Screening crystals of space group Cmcm that contain oxygen for a target density

Which of the 12 crystals of space group Cmcm that contain oxygen has a density of 2.4 g/cm³, to within 0.2 g/cm³? The density is calculated for one candidate at a time with PBE in VASP. The candidates, with their known values of mean atomic mass, are as follows.

```
candidate  mean atomic mass (u)
Ag2SiO3                      49
MnPO4                        25
Ti2As2O                      52
BaZr2PbO6                    62
SrHgTeO                     108
LiClO4                       18
SrCdTeO                      86
CaTi2PbO6                    44
HfPbO3                       87
LaTi2NbO7                    40
Li4TiO4                      16
SrZnTeO                      74
```

In earlier results for crystals of space group Cmcm that contain oxygen, crystals whose mean atomic mass is higher mostly have a density that is higher as well. This trend steers the search.

For the first candidate, HfPbO3, the result is 10.2 g/cm³.

Since the value is too high, Li4TiO4 is tried next because of its lower mean atomic mass of 16 u. Its result is 2.5 g/cm³.

This is the crystal the search was looking for, so it ends here.